Required strain along [010] under uniaxial stress for a given density of SrHf2PbO6 (Amm2)

I need the strain along [010] under uniaxial stress at which SrHf2PbO6 (Amm2) has a density of 9.016 g/cm³, with a tolerance of 0.006 g/cm³. To find it I ran PET-OMat-S+D3(BJ) calculations in UPET at several settings. The settings open to me are -2.4, -1.6, -0.8 and 0 %. Nothing in between can be run.

Starting point: 0 %, with a result of 8.930 g/cm³. It is known that stretching a crystal usually lowers its density. The value I have is too low, so I stepped to -1.6 % on the appropriate side and obtained 9.017 g/cm³.

That meets the target within tolerance. I ended the search after two runs. An interpolation between the runs puts the exact value of 9.016 g/cm³ at about -1.582 %.